## Finding the pressure at which Os (hcp) reached a chosen lattice parameter c

Using MACE-MPA-0 in MACE, we searched for the pressure at which the lattice parameter c of Os (hcp) came to 4.3119 Å, within 0.0010 Å. Because runs were possible at 0, 2.5, 5 and 7.5 GPa only, the search was restricted to this set of settings.

I started at 0 GPa, which gave 4.3269 Å. At this point the value was too high. From physics, pressure usually shortens the lattice parameters. Following this, 2.5 GPa was run next and gave 4.3189 Å. A straight line through the last two runs reached the target at about 4.7 GPa. The nearest available setting was 5 GPa, which gave 4.3113 Å. As this was close enough to 4.3119 Å, the search was finished.